Problem: at which biaxial strain in the (001) plane does the band gap of Si2Ge3SnN8 (Pm) reach 2.180 eV, within 0.008 eV? Calculations with PBE+D3(BJ) in CP2K answer this. Only the following settings are available: 0, +0.5, +1 and +1.5 %.

To begin, 0 % is tried, giving 2.226 eV. Result of the first run: too high, at an extreme setting. That leaves the settings on one side only. Next: +1 %, which gives 2.163 eV. By a linear estimate from the last two runs, the target lies near +0.73 %. The closest setting available, +0.5 %, gives 2.204 eV. Final answer: none of the settings works. The results for +0.5 % and +1 %, two neighbouring settings, bracket the target of 2.180 eV, but both lie outside the tolerance. The best is +1 %, with 2.163 eV. Linear interpolation reaches the target at roughly +0.79 %.